# Minimum direct gap across crystals of space group Cm that contain sulfur: search for a target value

I wanted to find which of 8 crystals of space group Cm that contain sulfur has a minimum direct gap of 1.419 eV, within 0.060 eV, calculating the minimum direct gap for one candidate at a time with PBE in SIESTA 5.4.2. Earlier calculations provide the mean nearest-neighbour distance for all candidates. I list them here.

| candidate | mean nearest-neighbour distance (Å) |
|---|---|
| Zn3HgS4 | 2.400 |
| Zn4Se3S | 2.439 |
| ZnPb4Te3S2 | 2.899 |
| Cd3TeSeS | 2.620 |
| Zn2SeS | 2.385 |
| Mg3HgS4 | 2.494 |
| Zr4Se3S5 | 2.606 |
| Hf4Se3S5 | 2.585 |

Among crystals of space group Cm that contain sulfur, earlier results indicate that a larger mean nearest-neighbour distance usually comes with a smaller minimum direct gap. This tells me which candidate to try. My first calculation was for Zr4Se3S5. It gave 0.168 eV. To bring the value up, I picked Zn2SeS, with a smaller mean nearest-neighbour distance (2.385 Å), and got 1.718 eV. Linear estimate: mean nearest-neighbour distance of about 2.428 Å. Nearest remaining candidate: Zn4Se3S, 2.439 Å. Result: 1.411 eV. That matches the target of 1.419 eV within the tolerance, so this is the crystal I was after.